Setting the uniaxial stress of AlCo2Bi (P2_1) by way of the strain along [010] under uniaxial stress

We look for the strain along [010] under uniaxial stress that brings the uniaxial stress of AlCo2Bi (P2_1) to −0.6 GPa (tolerance 0.1 GPa), calculating with PET-MAD-S 1.6 in UPET. The choice is limited to -1, -0.5, +0.5 and +1 %. Settings in between can't be run.

We start at +0.5 % and get 0.8 GPa.

So far the result is too high. We know that more stretching needs more tensile stress. That points to −0.5 %, which gives −0.6 GPa. Good enough. The search is finished.